We seek the strain along [001] under uniaxial stress at which the mean nearest-neighbour distance of BaZr2PbO6 (Pmm2) comes to 2.1813 Å, within 0.0002 Å. Each run is a calculation with PBEsol in Quantum ESPRESSO 7.5. Only the settings -1.6, -0.8, 0, +0.8 and +1.6 % can be computed.

Starting at 0 %, we obtain 2.1796 Å. The first result is too low. A second run at +0.8 % is needed to see the trend, and it gives 2.1768 Å.

By a linear estimate, the target lies at about -0.49 %. The closest setting we can use is -0.8 %, which gives 2.1813 Å. This lies within the tolerance. The search ends here.